The task is to find, among 8 crystals that contain rhodium, one whose bulk modulus is 166 GPa within 6 GPa. Candidates are calculated one by one with vdW-DF-cx, using SIESTA 5.4.2.

Values of the volume per atom, known from earlier calculations, are available for all candidates and are gathered below.

```
candidate,structure,volume per atom (Å³)
LiIn2Rh,Heusler,17.075
Rh2Bi,antifluorite,19.892
Rh2P,antifluorite,14.009
FeRh,CsCl type,13.216
Rh2Sb,antifluorite,18.312
NbRh3,Cu3Au type,14.371
TaRh3,Cu3Au type,14.380
ZrRh,CsCl type,17.362
```

In the search that follows, one guide is the trend seen earlier for crystals that contain rhodium: where the volume per atom is larger, the bulk modulus is mostly lower.

Calculated first, NbRh3 has a bulk modulus of 282 GPa.

This is too high, so a crystal with a larger volume per atom comes next: Rh2Sb, with 18.312 Å³. It gives 163 GPa.

The crystal sought is therefore this one, found within the tolerance of the target after two runs.